At which strain along [001] under uniaxial stress does the volume per atom of Zr2Hf3N5 (C2/m) reach 11.723 Å³, within 0.008 Å³? Calculations with PBE in Quantum ESPRESSO answer this. A run can be set up at -2.4, -1.6, -0.8 and 0 %, but not at any other setting.

A first run at −1.6 % gives 11.776 Å³. So far the result is too high. It is known that stretching a crystal usually gives it more volume. This points to −2.4 % as the next setting, which gives 11.723 Å³. That meets the target within the tolerance, so the search finishes with two runs.